### Among crystals that contain bismuth, a crystal with the wanted volume per atom

We are looking among 14 crystals that contain bismuth for one with a volume per atom of 30.2 Å³, to within 0.9 Å³. Each candidate is calculated separately with SevenNet-l3i5 in SevenNet.

The candidates and their known mean atomic mass are listed in the table below.

| candidate | mean atomic mass (u) |
|---|---|
| NbCu2BiO6 (R-3) | 52.5 |
| NiBiO3 (cubic perovskite) | 63.1 |
| YScAlBiO6 (R3) | 46.6 |
| KNb2BiO6 (I-42m) | 53.0 |
| TaBiO4 (Pmn2_1) | 75.7 |
| GaBiTeO6 (P312) | 55.8 |
| KNb2BiO6 (P4/mmm) | 53.0 |
| Ga2InBi3 (P3m1) | 146.9 |
| Sr2TiBiSe6 (P4/mmm) | 90.6 |
| NaBiTe2 (R-3m) | 121.8 |
| SnPbBi2O6 (Pmm2) | 84.0 |
| NaBiS2 (P4/mmm) | 74.0 |
| LaScAlBiO6 (R3) | 51.6 |
| AlRuBi2O6 (C2/m) | 64.2 |

Earlier results for crystals that contain bismuth show that those with a higher mean atomic mass mostly have a larger volume per atom. We use this to guide the choice among the candidates. For KNb2BiO6 (I-42m), the first candidate, the volume per atom is 13.4 Å³. Since we fell short, we look for a higher mean atomic mass. NaBiTe2, at 121.8 u, gives 33.6 Å³. Too high. The next candidate is Sr2TiBiSe6, with a lower mean atomic mass of 90.6 u, and it gives 29.6 Å³. That is within the tolerance, so this is the crystal we were looking for.